The question is at which pressure the lattice parameter c of In3Sb2P (I4/mmm) comes to 17.26 Å, within 0.01 Å. It is settled by LDA calculations run in CP2K 2026.2. The settings open to us are limited to 0, 1, 2 and 3 GPa.

At 0 GPa the result is 17.50 Å. Pressure usually shortens the lattice parameters. With the current value too high, that points to 1 GPa, which gives 17.41 Å.

A straight line through the last two runs reaches the target at about 2.7 GPa. The nearest available setting is 3 GPa, which gives 17.26 Å. This is within the tolerance, so the search ends.